The target was a mean nearest-neighbour distance of 2.8394 Å for Mg2Sn (antifluorite), within 0.0040 Å, reached by varying the pressure. The calculations used r2SCAN in GPAW 26.7.0. Runs were possible only at 0, 1.5, 3, 4.5 and 6 GPa.

The search started at 1.5 GPa, which gave 2.8966 Å.

The last value came out too high. As pressure usually brings the atoms closer together, the appropriate side was clear, and 4.5 GPa produced 2.8474 Å.

The value approached the target without reaching it, so 6 GPa was tried next. It returned 2.8262 Å.

Results for the neighbouring settings 4.5 GPa and 6 GPa fell on either side of 2.8394 Å, both outside the tolerance, so no setting was found. Interpolating linearly gave about 5.1 GPa. The closest run was 4.5 GPa, with 2.8474 Å.